This entry searches 13 crystals with the rock-salt structure for a Fermi velocity of 9.141 ×10⁵ m/s within 0.300 ×10⁵ m/s. Each candidate is calculated in turn with PW91 in FLEUR. Before these calculations, all structures had been relaxed with PBE. Each candidate with its known mean atomic mass:

<table>
<tr><th>candidate</th><th>mean atomic mass (u)</th></tr>
<tr><td>ZrN</td><td>52.62</td></tr>
<tr><td>TiC</td><td>29.94</td></tr>
<tr><td>VN</td><td>32.47</td></tr>
<tr><td>VC</td><td>31.48</td></tr>
<tr><td>ZrC</td><td>51.62</td></tr>
<tr><td>VB</td><td>30.88</td></tr>
<tr><td>LaSe</td><td>108.94</td></tr>
<tr><td>HfN</td><td>96.25</td></tr>
<tr><td>ScSe</td><td>61.96</td></tr>
<tr><td>InTe</td><td>121.21</td></tr>
<tr><td>TiN</td><td>30.94</td></tr>
<tr><td>CdSe</td><td>95.69</td></tr>
<tr><td>BiTe</td><td>168.29</td></tr>
</table>

Among crystals with the rock-salt structure, a higher mean atomic mass has mostly gone with a higher Fermi velocity in earlier results. The choice of the next candidate relies on this, within crystals with the rock-salt structure only.

Starting with VC, the calculated Fermi velocity is 4.624 ×10⁵ m/s. Too low: the search moves to a higher mean atomic mass, choosing LaSe (108.94 u). The result is 6.284 ×10⁵ m/s. Below target, so a higher mean atomic mass is needed. BiTe, at 168.29 u, gives 11.484 ×10⁵ m/s. Above target, so a lower mean atomic mass is needed. InTe, at 121.21 u, gives 9.288 ×10⁵ m/s. This crystal is the one sought, and the search ends after four runs.